Strain along [110] under uniaxial stress as a control on the density of LaC2 (I4/mmm)

I now ask what strain along [110] under uniaxial stress brings the density of LaC2 (I4/mmm) to 5.51 g/cm³, allowing a tolerance of 0.01 g/cm³. To find out, I carried out a series of PBEsol calculations in the unnamed code. The available data are limited to the settings -1, 0, +1 and +2 %.

A first calculation at 0 % yields 5.47 g/cm³.

It is known that stretching a crystal usually lowers its density. With the current value too low, this points me towards -1 %, where the result is 5.51 g/cm³. This meets the target of 5.51 g/cm³ within the tolerance, which concludes the search.